### La2ScGaO6 (Fm-3m): pressure required for a given density

The pressure is sought at which the density of La2ScGaO6 (Fm-3m) comes to 7.093 g/cm³, within 0.030 g/cm³. The density is calculated with PBEsol in VASP. Runs can be made only at 0, 5, 10, 15 and 20 GPa.

Starting at 0 GPa: 6.615 g/cm³. It is known that pressure raises the density. With the value too low, the search moves to 5 GPa, which gives 6.787 g/cm³. The linear estimate is about 13.9 GPa, and the nearest setting available is 15 GPa. It gives 7.095 g/cm³. The result lies within the tolerance around the target 7.093 g/cm³. The search stops after three runs.